# Finding the biaxial strain in the (001) plane that gives SrCaTi2O6 (Amm2) a target volume per atom

This search asks at which biaxial strain in the (001) plane the volume per atom of SrCaTi2O6 (Amm2) reaches 11.78 Å³, within 0.02 Å³. r2SCAN calculations in the unnamed code answer it. Runs exist only at the following settings: -3, -2, -1 and 0 %.

The search begins at -3 %, which gives 11.34 Å³. The value so far is too low. Since stretching a crystal usually gives it more volume, the search moves to -1 %, which gives 11.63 Å³.

A straight line through the two latest runs hits the target at roughly 0.0 %. At 0 %, the nearest available setting, the result is 11.78 Å³. That matches the target of 11.78 Å³ within the tolerance, and the search ends after three runs.